Using the unnamed code with PBEsol, I determine which of 13 films that contain zirconium has a minimum direct gap of 3.4 eV, to within 0.1 eV, by calculating one candidate after another.

Earlier calculations give the following mean nearest-neighbour distance for the candidates.

| candidate | crystal structure | film | mean nearest-neighbour distance (Å) |
|---|---|---|---|
| Zr2AuIrSn2(11-20) | R3m | 4.5 Å | 2.6236 |
| Zr4P4C(100) | I4/mmm | 4.6 Å | 2.3503 |
| ZrGe2O6(11-20) | P-31m | 9.8 Å | 1.8765 |
| ZrO2(100) | P2_1/c | 15.2 Å | 2.0538 |
| Zr3S2O4(100) | – | 8 Å, S at the surface | 2.1225 |
| ZrPtSn2Te8(110) | – | 11 Å, Zr at the surface | 2.7471 |
| Sr2ZrTiO6(100) | I4/m | 8.4 Å | 2.0392 |
| Li2MgZrO4(100) | I-4m2 | 4.2 Å | 2.0437 |
| Zr5Ti5S2O18(100) | – | 10 Å, S at the surface | 1.9565 |
| Zr5Ti5Se2O18(100) | – | 10 Å, Se at the surface | 1.9649 |
| ZrTiPb2O6(010) | Amm2 | 12.0 Å | 2.0284 |
| Sr2ZrHfO6(100) | I4/m | 11.5 Å | 2.1136 |
| ZrInAgTe3(010) | P2_1/m | 4.1 Å | 2.7532 |

Earlier results for films that contain zirconium show that those with a larger mean nearest-neighbour distance mostly have a smaller minimum direct gap. I use this to guide the choice of the next candidate.

I begin with Li2MgZrO4(100) and obtain a minimum direct gap of 3.9 eV. Since the result exceeds the target, I choose Zr3S2O4(100), with a larger mean nearest-neighbour distance of 2.1225 Å. It yields 1.8 eV. Linear estimate from the last two results: the target at a mean nearest-neighbour distance near 2.0625 Å. The closest remaining candidate is ZrO2(100), with 2.0538 Å, and it yields 3.4 eV. This is the crystal sought. The search is complete.